The task is to pick, from 16 crystals of space group I-42d, a crystal with a volume per atom of 23.8 Å³ within 0.9 Å³. We calculate the volume per atom with r2SCAN+D3(BJ) in the unnamed plane-wave code, one candidate at a time. Below we list the mean atomic mass of all candidates, which is already known.

\begin{tabular}{lr}
\hline
candidate & mean atomic mass (u) \\
\hline
GaCuSe2 & 73 \\
AgInTe2 & 119 \\
CdSnP2 & 73 \\
HfGe2N4 & 54 \\
MgGeP2 & 40 \\
GaCuTe2 & 97 \\
AgGaS2 & 60 \\
GaAgSe2 & 84 \\
Tl2GeTe & 152 \\
CuPN2 & 31 \\
InAgSe2 & 95 \\
Lu2GeTe & 138 \\
Sc2GeTe & 73 \\
InCuSe2 & 84 \\
Hf2GeN4 & 69 \\
ZnGeP2 & 50 \\
\hline
\end{tabular}

Earlier results help here. Among crystals of space group I-42d, those whose mean atomic mass is higher mostly have a volume per atom that is larger, and this guides the choice. We begin with Tl2GeTe, which gives 34.6 Å³. This is too high, so we turn to a crystal with a lower mean atomic mass: GaCuTe2, with 97 u. It gives 26.8 Å³. Being above the target, this points to a lower mean atomic mass, so we try GaAgSe2 at 84 u. It yields 24.4 Å³. It matches the target of 23.8 Å³, and the search stops with this crystal.